Here the question is at which pressure the change in volume per atom of Sr2ZrSnO6 (P4/mmm) comes to -5.470 % (within 0.300 %). Calculations with PBEsol in VASP 6.6.1 provide the answer. Runs are available at 3, 6, 9 and 12 GPa and at no other settings.

The first run, at 3 GPa, gives -1.768 %. Because the first run was already at a limit of the range and came out too high, the remaining choices all fall on one side. 9 GPa was next in line and produced -4.859 %. The direction was right, but the step was too small. A run at 12 GPa gives -6.227 %. The target of -5.470 % is bracketed by the results for 9 GPa and 12 GPa, adjacent settings, but both miss the tolerance. The best available choice is 9 GPa, giving -4.859 %. Drawing a straight line between the two results, the target would be reached at about 10.3 GPa.